The aim is to find which of 10 crystals of space group P-43m has a longitudinal speed of sound of 4.18 km/s, to within 0.20 km/s. The longitudinal speed of sound is calculated for one candidate at a time with SevenNet-l3i5 in SevenNet 0.13.0. The volume per atom of each candidate is known from earlier calculations and is listed below.

```
candidate,volume per atom (Å³)
FeCu3S4,19.20
Al4P3N,17.71
AlIn3N4,14.55
In4P3N,23.05
B4P3N,10.18
Y4NiPt3Sb4,23.57
Y3GaN4,16.77
Cd4Te3Se,34.79
Ga4P3N,18.14
Al5Ga3Au4,19.04
```

Earlier results for crystals of space group P-43m show that those with a larger volume per atom mostly have a lower longitudinal speed of sound, and this guides the choice of candidates.

The search starts with Y3GaN4, which gives 5.83 km/s. With the value above the target, a candidate with a larger volume per atom is needed, and In4P3N (23.05 Å³) gives 4.36 km/s. That matches the target of 4.18 km/s to within tolerance, so this crystal is the one sought, found after two runs.